At which pressure does the lattice parameter a of Li2Te (antifluorite) reach 6.4027 Å, to within 0.0100 Å? Calculations with WC in SIESTA can answer that. The calculations can only be run at a fixed set of settings: 0, 1.5, 3 and 4.5 GPa.

A first calculation is made at 3 GPa. It returns 6.2994 Å. The result so far is too low, and physics points the way: pressure usually shortens the lattice parameters. Moving accordingly to 1.5 GPa gives 6.3969 Å. This lands close enough to the target of 6.4027 Å, and the search stops there.